### A target volume per atom among crystals of space group P4/mmm

This exercise looks for a volume per atom of 11.6 Å³, within 0.4 Å³, among 10 crystals of space group P4/mmm. Candidates are run one after the other with vdW-DF-cx in VASP 6.6.1.

Each candidate's mean atomic mass is already available. The table lists it.

| candidate | mean atomic mass (u) |
|---|---|
| TaInGe2O6 | 53.70 |
| TaInSn2O6 | 62.92 |
| GaInSe2 | 85.62 |
| TaNb2Ru3 | 111.66 |
| TaInPb2O6 | 80.62 |
| TaRh6W | 122.78 |
| AlGaNi2 | 53.52 |
| CdPbS2 | 95.93 |
| TaCo6W | 89.80 |
| Ti2TaRu3 | 96.65 |

Earlier results for crystals of space group P4/mmm suggest a rule. Those with a higher mean atomic mass mostly show a larger volume per atom, and this steers the choice.

We start with TaInGe2O6 and obtain a volume per atom of 13.2 Å³.

Since the value is above the target, the next choice is AlGaNi2, whose mean atomic mass is lower at 53.52 u. The result is 11.9 Å³.

The search ends with this crystal, which meets the target after two runs.